# Thickness of a film with (001) faces as a route to a target minimum direct gap in NaBr (rock salt)

Task: find the thickness of a film with (001) faces that gives NaBr (rock salt) a minimum direct gap of 5.391 eV, within 0.006 eV. The answer comes from HSE06@PBE calculations done in GPAW. Before these calculations, the structures had been relaxed with PBEsol. The search is limited to the settings 5.9, 8.9, 11.8 and 14.8 Å, since runs are possible there and nowhere else.

The search starts at 14.8 Å. The result is 5.367 eV. The first result, from a setting at the edge of the range, falls short of the target. What is left lies on one side of that setting. The run with 11.8 Å follows, and its result is 5.389 eV. That meets the target within the tolerance, so the search finishes with two runs.